Question: for which pressure is the minimum direct gap of CdS (zinc blende) equal to 1.194 eV, within 0.010 eV? I settle it with calculations at the PBE level in Quantum ESPRESSO. Runs are only possible at 0, 2, 4 and 6 GPa.

My first calculation is at 0 GPa, and the result is 1.002 eV. I began with the setting at the end of the range. The value there is too low, so the remaining candidates all lie on one side, and I continue with 4 GPa, which gives 1.140 eV. From the last two points, a straight line gives roughly 5.6 GPa. The closest setting I can use is 6 GPa, and it gives 1.193 eV. The result lies within the tolerance, and I end the search.